**Change in volume per atom of SrZrAl2O6 (R32) as a function of pressure**

Goal: find the pressure at which the change in volume per atom of SrZrAl2O6 (R32) equals -6.826 % to within 0.200 %. Method: rigid-ion Morse calculations in LAMMPS 22 Jul 2025. Runs can be done at 4, 8, 12 and 16 GPa, and at no other setting.

Starting at 4 GPa, the calculation gives -1.979 %. The result of the first run, made at the edge of the range of settings, was above the target. This leaves settings on one side only. Of these, 12 GPa is run next, with the result -5.337 %.

A linear estimate from the last two runs puts the target near 15.5 GPa. We use the closest available setting, 16 GPa. It gives -6.792 %. The value is close enough to the target of -6.826 %, so no further run is needed.